## Steering the volume per atom of MgCoO2 (Pmn2_1) with the biaxial strain in the (010) plane

The volume per atom of MgCoO2 (Pmn2_1) should come to 11.74 Å³, within 0.01 Å³. The question is which biaxial strain in the (010) plane achieves this, and PBEsol calculations in Quantum ESPRESSO settle it. Runs were possible at a fixed set of values, namely -1, 0, +1 and +2 %.

The search begins at 0 %, which gives 11.57 Å³. The value stands too low at this point. Because stretching a crystal usually gives it more volume, the right move is clear. The search goes to +1 %. There it finds 11.65 Å³. The last two runs define a straight line. It hits the target at roughly +2.1 %. At +2 %, the nearest setting, the value is 11.74 Å³. This meets the target closely enough, and the search ends.